**Crystals of three elements: identification of a crystal with a specified minimum direct gap**

Among 10 crystals of three elements, a crystal with a minimum direct gap of 5.6 eV, within 0.2 eV, was sought. The minimum direct gap was calculated for one candidate at a time with PBEsol in CP2K 2026.2. The calculations used crystal structures that had been relaxed with r2SCAN.

The mean atomic mass of each candidate, known beforehand, is listed below.

```
candidate         mean atomic mass (u)
Sr6SnO8 (Fm-3m)                     51
Cs2PdI6 (I4/mmm)                   126
LaScSe3 (Pnma)                      84
CdSO4 (Cmcm)                        35
SrZrO3 (Pnma)                       45
Si2GeO6 (C222)                      25
MgSO4 (Cmcm)                        20
KTcO4 (I4_1/a)                      33
MnSiO3 (R-3)                        26
Zr3HfSe8 (C2/m)                     90
```

Earlier results for crystals of three elements show that those with a higher mean atomic mass mostly have a smaller minimum direct gap. This trend guided the choice of candidates. For MnSiO3, the first candidate, the calculated minimum direct gap is 2.5 eV. The value lies below the target. MgSO4, whose mean atomic mass is lower at 20 u, was calculated next and gives 5.7 eV. This crystal meets the criterion, and the search stops here.